This entry identifies which of 8 crystals that contain gallium has a band gap of 1.7 eV, within 0.1 eV. It calculates the band gap for one candidate at a time with B3LYP in VASP 6.6.1. Before these calculations, a relaxation with HSE06 fixed the crystal structures.

Each candidate comes with a known mean atomic mass, given below.

```
candidate           mean atomic mass (u)
GaSb (wurtzite)                    95.74
Al8Ga2Sb5AsP4 (C2)                 58.15
GaP (wurtzite)                     50.35
Ga8Sb7P (P3m1)                     90.07
Ga2SbP (Pmc2_1)                    73.05
Al8Ga2SbAs5P4 (C2)                 48.78
Al4GaSb2AsP2 (C2)                  55.80
GaCuO2 (R-3m)                      41.32
```

The search relies on a trend from earlier results for crystals that contain gallium: where the mean atomic mass is higher, the band gap is mostly smaller. Starting with Al8Ga2SbAs5P4, the search obtains 2.4 eV. The result exceeds the target. The search moves to a higher mean atomic mass and takes Ga2SbP (73.05 u), which gives 1.2 eV. A straight line through the last two results puts the target at a mean atomic mass of about 62.94 u. Among the remaining candidates, Al8Ga2Sb5AsP4 comes nearest (58.15 u) and gives 1.9 eV. The search ends without a match. The results so far and the rule that guides the search place the wanted crystal at a mean atomic mass between 58.15 u and 73.05 u, but no untried candidate falls in that range. The closest result belongs to Al8Ga2Sb5AsP4, at 1.9 eV.